### Locating the biaxial strain in the (100) plane at which ZnAg6Sn (Pmm2) reaches a target volume per atom

At which biaxial strain in the (100) plane does the volume per atom of ZnAg6Sn (Pmm2) reach 16.93 Å³, within 0.04 Å³? This is answered with PET-OMAD-S calculations in UPET. The available settings are limited to -2.4, -1.2, 0, +1.2 and +2.4 %.

The search begins at 0 %, with a result of 17.02 Å³.
The last result was too high. Given that stretching a crystal usually gives it more volume, -1.2 % is chosen next. It yields 16.80 Å³.
No setting meets the tolerance. The target 16.93 Å³ lies between the results of the neighbouring settings -1.2 % and 0 %, but neither is close enough. The closest is 0 %, at 17.02 Å³. Linear interpolation between the two reaches the target at about -0.5 %.